# NbIBrO (single layer): the electron affinity as a function of the biaxial strain in its plane

For NbIBrO (single layer), the electron affinity is to be brought to 4.532 eV, within 0.020 eV, by varying the biaxial strain in its plane. Calculations with PBE in Quantum ESPRESSO 7.5 supply the values. Runs can be performed at -1.5, 0, +1.5 and +3 % and at no other settings.

The search begins at 0 %, which gives 4.388 eV.

The result lies below the target. To learn which way to move, a second run is made at +1.5 %. It gives 4.273 eV.

A straight line through the last two runs reaches the target at about -1.9 %. The nearest available setting is -1.5 %, which gives 4.523 eV.

With the target at 4.532 eV, the result falls within the tolerance. The search therefore stops.